Target: a formation energy of -1.2363 eV/atom within 0.0900 eV/atom, among 11 crystals that contain zirconium. Each candidate is calculated in turn with r2SCAN+rVV10 in the unnamed plane-wave code. From previous calculations, the candidates have the following mean nearest-neighbour distances:

| candidate | structure | mean nearest-neighbour distance (Å) |
|---|---|---|
| Zr4Te3Se3S2 | P3m1 | 2.7173 |
| ZrTiCo2Sb2 | P-4m2 | 2.5671 |
| ZrHfTi2O8 | Pmmm | 1.9983 |
| SrCaZrSnO6 | F-43m | 2.1954 |
| Ba4Zr5SnO15 | Cmmm | 2.2594 |
| ZrTiGe2O6 | I4mm | 1.9448 |
| ZrSnS4 | P2/m | 2.5563 |
| CaZr2PbO6 | Cmmm | 2.1804 |
| ZrPtS4 | C2/m | 2.4469 |
| ZrNbPb2O6 | Fm-3m | 2.1937 |
| Ca2ZrGeO6 | Amm2 | 1.9613 |

The search is guided by earlier results for crystals that contain zirconium: where the mean nearest-neighbour distance is larger, the formation energy is mostly higher as well.

For CaZr2PbO6, the first candidate, formation energy is -3.1494 eV/atom.

Since the target is undershot, the next candidate is Zr4Te3Se3S2, whose mean nearest-neighbour distance is larger at 2.7173 Å, and it returns -1.2937 eV/atom.

Close enough to -1.2363 eV/atom, so this is the crystal sought.